For TiSi3O8 (P3m1), we search for the share of Si replaced by Sn that gives a lattice parameter c of 10.093 Å within 0.060 Å, calculating each setting with rigid-ion Morse in LAMMPS. Keep in mind that calculations are available only at 0, 33.3, 66.7 and 100 %, so the answer has to be one of these settings.

At 33.3 %, the first calculation yields 9.250 Å.
Too low. To learn which direction helps, we make a second run at 0 % and obtain 8.839 Å.
The direction was wrong. On the other side, at 100 %, we find 10.074 Å.
The result lies within the tolerance, and we are done.